The task is to find, among 11 crystals of space group R-3m, a crystal whose minimum direct gap is 5.11 eV. A deviation of 0.10 eV is allowed. The calculations use LDA in Quantum ESPRESSO, one crystal after another. The structures used here come from an earlier relaxation with rev-vdW-DF2. The table lists the known mean atomic mass of each candidate.

```
candidate  mean atomic mass (u)
SnPbI4                      139
SrMgI4                      103
CdPtCl6                      65
GePbI2F2                     95
BaGeI2F2                     84
La2GeI2                     121
MgCl2                        32
MgPbI4                      123
HfCdCl6                      63
ZnCl2                        45
GeBi2Te4                    143
```

Earlier results for crystals of space group R-3m show that those with a higher mean atomic mass mostly have a smaller minimum direct gap. We use this to choose the next candidate.

The search begins with CdPtCl6, which gives 1.62 eV. The result lies below the target. So we turn to MgCl2, which has a lower mean atomic mass of 32 u. Its value is 5.12 eV. So this is the crystal we wanted. The search took two runs.